For MgSiO3 (R-3), the aim is a band gap of 6.059 eV, within 0.006 eV, by adjusting the strain along [0001] under uniaxial stress. Each run is calculated with PBEsol in the unnamed plane-wave code. Runs could be performed at -2, -1, 0, +1 and +2 % and at no other settings.

A first calculation at 0 % gives 6.016 eV.
This is too low, and a single run does not show which way to go, so a second run is made at +1 %. It gives 5.957 eV.
By a linear estimate from the last two runs, the target lies at about −0.7 %. The nearest setting, −1 %, yields 6.057 eV.
With this value inside the tolerance, no further runs are needed.

The following table gives all runs in the order of their execution.

```
strain (%)  band gap (eV)
0                   6.016
1                   5.957
−1                  6.057
```